Runs with PET-OMat-S in UPET determine at which strain along [1-100] under uniaxial stress the isotopically pure lattice thermal conductivity at 300 K of Al2O3 (R-3c) comes to 29.3 W/(m K), within 0.4 W/(m K). Runs can be made at -1.5, 0, +1.5 and +3 % and at no other settings.

A first run at 0 % gives 28.5 W/(m K).

This is too low, and one run does not show which way to go. A second run at −1.5 % gives 29.4 W/(m K).

The result meets the target of 29.3 W/(m K) within tolerance, so the search stops here, after two runs.

Interpolation between the runs places exactly 29.3 W/(m K) at about −1.33 %.